Finding the pressure that gives Ni (diamond) its target density

We want the pressure at which the density of Ni (diamond) comes to 6.30 g/cm³, give or take 0.02 g/cm³, and we are finding it with PBEsol in the unnamed plane-wave code. Only -2, -1, 0, 0.3, 0.7, 1.5, 3, 5, 7.5 and 10 GPa are open to us as settings for the runs.

We started at 0.3 GPa and got 6.23 g/cm³. Our current value is too low, and pressure raises the density. That tells us which side to search, so the next setting was 3 GPa, giving 6.38 g/cm³. Drawing a straight line through the last two results puts the target near 1.56 GPa. We ran the closest available setting, 1.5 GPa, and got 6.30 g/cm³. With that inside the tolerance, we can stop. The search used three runs altogether.

The runs above are summed up in the table that follows, in the order we ran them.

| pressure (GPa) | density (g/cm³) |
|---|---|
| 0.3 | 6.23 |
| 3 | 6.38 |
| 1.5 | 6.30 |